# Determination of the strain along [010] under uniaxial stress at which B2PN (Cm) attains a prescribed volume per atom

The aim is to identify the strain along [010] under uniaxial stress for which the volume per atom of B2PN (Cm) equals 9.46 Å³ to within 0.01 Å³. This is addressed by calculations with Quantum ESPRESSO 7.5 at the PBE+D3(BJ) level. The set of settings for which runs are possible is limited to -1.5, -0.75, 0, +0.75 and +1.5 %.

A first run at 0 % gives 9.55 Å³.

The last value was found to be too high. This points to the side of -0.75 %, because stretching a crystal usually gives it more volume, and a value of 9.51 Å³ was obtained with that setting.

Assuming a linear dependence between the last two points, the target would be reached at about -1.69 %. At -1.5 %, the nearest setting available, 9.46 Å³ is obtained.

This result meets the target within the tolerance. The search was accordingly concluded, three runs having been made in all.

In the following table, every run described above is reported in the order of execution.

| strain (%) | volume per atom (Å³) |
|---|---|
| 0 | 9.55 |
| -0.75 | 9.51 |
| -1.5 | 9.46 |